Choosing the pressure that gives ZrSi2GeO8 (C2/m) a wanted effective electron mass

At which pressure does the effective electron mass of ZrSi2GeO8 (C2/m) come to 0.92 mₑ, within 0.01 mₑ? This is answered with calculations in GPAW, using PBEsol. The available settings are limited to 0, 2, 4, 6 and 8 GPa.

A first calculation at 8 GPa yields 0.95 mₑ. With the starting setting at the edge of what is available and its result above the target, the search can only proceed in one direction. It moves to 4 GPa, where the calculation returns 0.89 mₑ.

A straight line through the last two runs reaches the target at about 6.0 GPa. The nearest available setting is 6 GPa. It gives 0.92 mₑ. The result falls inside the tolerance. The search is complete.